Search over biaxial strain in the (0001) plane for a target volume per atom of Ta2CN (P3m1)

The target is a volume per atom of 13.236 Å³ for Ta2CN (P3m1), with a tolerance of 0.020 Å³. The setting varied is biaxial strain in the (0001) plane, and each point is calculated with r2SCAN+D3(BJ)-ATM in the unnamed plane-wave code. Runs are restricted to -3, -2, -1 and 0 %, with no intermediate settings possible.

A first calculation at -3 % returns 12.934 Å³. The search moves to -2 %, because the value is too low and stretching a crystal usually gives it more volume. The result there is 13.097 Å³. A straight line through the two latest results crosses the target at roughly -1.1 %. With -1 % as the nearest available setting, the run gives 13.250 Å³. With the result this close to 13.236 Å³, within the tolerance, no further runs are needed. The search took three runs.

The table gives every run in the order of execution.

| strain (%) | volume per atom (Å³) |
|---|---|
| -3 | 12.934 |
| -2 | 13.097 |
| -1 | 13.250 |